Calculations with LDA, performed with VASP 6.6.1, are used to establish at which biaxial strain in the (0001) plane the density of Si3Sn (R3m) comes to 3.602 g/cm³ within 0.020 g/cm³. The settings open to calculation are restricted to 0, +1.5, +3 and +4.5 %.

The first run, at 0 %, gives 3.645 g/cm³.

Because the current result is too high and stretching a crystal usually lowers its density, the search proceeds to +1.5 %. The value found there is 3.562 g/cm³.

Neither 0 % nor +1.5 % gives a result within the tolerance, even though these two neighbouring settings bracket the target of 3.602 g/cm³. The closer of the two is +1.5 %, with 3.562 g/cm³. By linear interpolation, the target would be met at about +0.8 %.